Search among 12 crystals of space group Pmc2_1 for a density of 1.500 g/cm³, tolerance 0.200 g/cm³. Each candidate run separately with r2SCAN in VASP 6.6.1. Mean atomic mass is already known for every candidate. Listed below.

```
candidate   mean atomic mass (u)
ZnInNO                     52.55
PdRuGe2                    88.19
AlCdNO                     42.35
YTaSiGe                    92.64
ZrWSi2                     82.81
CoNiSi2                    43.45
PdIrSi2                    88.70
LiHS                       13.34
HfWSi2                    104.62
Pd2SiGe                    78.39
InAlN2                     42.45
ScTaGa2Ni2                 80.46
```

Earlier results on crystals of space group Pmc2_1: mean atomic mass and density mostly rise together. A higher mean atomic mass usually means a higher density. This guides which candidate to try.

Began with AlCdNO, which gives 5.492 g/cm³. Too high. Next comes LiHS, whose mean atomic mass is lower at 13.34 u. Its result is 1.422 g/cm³. So this crystal meets the target of 1.500 g/cm³. Search finished after two runs.